This search covers 12 films with (10-10) faces and looks for an ionisation energy of 5.623 eV within 0.100 eV, using LDA as implemented in CP2K for one candidate after another. The atomic positions and cell shapes used here were obtained earlier with r2SCAN.

The following table collects the band gap of the candidates from earlier calculations.

```
candidate          crystal structure              film  band gap (eV)
Mg3Se2S(10-10)                 P-3m1            13.1 Å          0.583
MgO(10-10)                  wurtzite             8.6 Å          2.617
Cs2MgCdBr6(10-10)              P-3m1            13.1 Å          3.204
Ge3Sn(10-10)                   P-3m1   7.2 Å, H-capped          0.651
MgS(10-10)                    P6_3mc             3.5 Å          0.999
CsCaBr3(10-10)              P6_3/mmc            20.0 Å          4.063
Al5GaN6(10-10)                  P31m            14.1 Å          3.034
ZrSiC2(10-10)                 P6_3mc            14.2 Å          0.248
Cs2ScCoBr6(10-10)              P-3m1            19.7 Å          0.554
AlGaInAs3(10-10)              P6_3mc             7.1 Å          0.926
InSb(10-10)                 wurtzite            11.9 Å          0.489
SiC(10-10)                    P6_3mc  10.7 Å, H-capped          2.614
```

Among films with (10-10) faces, a larger band gap mostly goes with a higher ionisation energy, according to earlier results. This tells us where to look first.

1. First up is Cs2MgCdBr6(10-10), with a result of 6.027 eV.
2. Above target, so we go to MgO(10-10), whose band gap is smaller at 2.617 eV. Result: 5.558 eV.

This is close enough: MgO(10-10) gives 5.558 eV.